Suppose we need a crystal with a formation energy of −2.10 eV/atom, within 0.08 eV/atom, from a set of 15 crystals of four elements. Calculations with MS1 in VASP 6.6.1 are done for one candidate after another. The following table gives the mean nearest-neighbour distance of the candidates, as found in earlier calculations.

| candidate | mean nearest-neighbour distance (Å) |
|---|---|
| BaSrSb2O6 (Cm) | 2.1629 |
| Li2CdSiTe4 (I-42m) | 2.6224 |
| Sc3GaInN5 (R3m) | 2.2353 |
| Al6SbAs3P2 (P3m1) | 2.4460 |
| BaSrZn2O4 (Amm2) | 2.1614 |
| Be2SiSnAs4 (I-4) | 2.3200 |
| CdAu2SiTe4 (I-42m) | 2.6361 |
| Sc3AlInN5 (R3m) | 2.2158 |
| YSc3InN5 (R3m) | 2.2973 |
| TaWCN (P-6m2) | 2.1889 |
| BiSbSeO2 (Cmmm) | 2.4433 |
| TiTaCN (P-6m2) | 2.1990 |
| Cd2SnPbP4 (I-4) | 2.5592 |
| CdCu2SiTe4 (I-42m) | 2.5884 |
| Si3GeN4O2 (P1) | 1.6788 |

Since earlier results for crystals of four elements show that a larger mean nearest-neighbour distance mostly goes with a higher formation energy, this trend serves as a guide in the search.

For YSc3InN5, the first candidate, the result is −1.47 eV/atom. The result is too high. Following the rule of thumb, we pick BaSrZn2O4, which has a smaller mean nearest-neighbour distance of 2.1614 Å, and obtain −2.12 eV/atom. It matches the target of −2.10 eV/atom, and the search stops with this crystal.